We want to find which of 9 point defects in crystals that contain nitrogen has a maximum gap near the Fermi level of 0.45 eV, within 0.10 eV. We calculate the maximum gap near the Fermi level for one candidate at a time with PBE in GPAW.

The table below lists the change in volume per atom for each candidate, taken from earlier calculations.

```
candidate    crystal structure                      defect  change in volume (%)
Si2N2O                  Cmc2_1  As-doped, cell of 30 atoms                  2.74
BaSi6N8                   Imm2   S-doped, cell of 30 atoms                  2.64
Si3Ge3N8                  Imm2   C-doped, cell of 28 atoms                  1.04
YScInN3                   I4mm                     16.7% O                  1.72
TiSi2GeN4O2                 P1                      25% Cl                  7.36
Ge3N4                   P6_3/m   O-doped, cell of 28 atoms                  1.79
Si2Ge3SnN8                  Pm   V-doped, cell of 28 atoms                  0.74
Si5GeN8                     Pm   S-doped, cell of 28 atoms                  2.73
YSc2InN4                 I-4m2  Sn-doped, cell of 32 atoms                  0.30
```

Earlier results for point defects in crystals that contain nitrogen show that those with a larger change in volume per atom mostly have a larger maximum gap near the Fermi level. I use this to guide the choice. We begin the search with As-doped Si2N2O. Its maximum gap near the Fermi level comes out as 2.78 eV. Because the result is too high, we move to a smaller change in volume per atom and choose Sn-doped YSc2InN4 (0.30 %). Its result is 0.48 eV. The search stops here, after two runs, because this crystal meets the target closely enough.